Target mean nearest-neighbour distance of Ta2Nb2VN5 (C2/m) and the corresponding pressure

The aim is to establish, by PET-OMAD-S calculations in UPET, the pressure at which the mean nearest-neighbour distance of Ta2Nb2VN5 (C2/m) equals 2.1176 Å to within 0.0010 Å. Runs are limited to 0, 3, 6 and 9 GPa, and no intermediate settings are available.

The first run, at 0 GPa, gives 2.1343 Å. The value so far is too high. Since pressure usually brings the atoms closer together, the next setting is 6 GPa, on the side this indicates. It gives 2.1205 Å. Moving the right way, but not far enough: the search continued to 9 GPa, giving 2.1140 Å. No setting meets the tolerance. The target of 2.1176 Å lies between the results for 6 GPa and 9 GPa, which are neighbouring settings, but neither is close enough. The nearer is 6 GPa, at 2.1205 Å. A straight line between the two results reaches the target at about 7.3 GPa.

The runs described above are listed below in the order in which they were carried out.

| pressure (GPa) | mean nearest-neighbour distance (Å) |
|---|---|
| 0 | 2.1343 |
| 6 | 2.1205 |
| 9 | 2.1140 |